Calculations with PBE+D3(BJ) in VASP 6.6.1 are made one candidate at a time, to find which of 10 single layers has an effective hole mass of 1.521 mₑ, within 0.050 mₑ.

As a starting point, here is the band gap of each candidate from earlier calculations.

| candidate | band gap (eV) |
|---|---|
| ZrSn2S6 | 0.97 |
| Sb2Te2O | 0.79 |
| Y2Bi2Te3Se3 | 1.38 |
| Zn2PI | 1.18 |
| Si2AsP | 1.71 |
| WMo2Se4S2 | 1.62 |
| ZnSnTe2 | 1.01 |
| CaClF | 3.42 |
| YCl3 | 5.00 |
| W4Se7S | 1.63 |

Guided by earlier results for single layers, the search relies on the finding that those with a larger band gap mostly show a larger effective hole mass.

A calculation for Zn2PI opens the search and yields 0.182 mₑ. To bring the value up, a crystal with a larger band gap is chosen: YCl3, at 5.00 eV. It gives 1.601 mₑ. Since the value is above the target, CaClF follows, its band gap of 3.42 eV being smaller. It returns 1.524 mₑ. This is the crystal the search was looking for, found after three runs.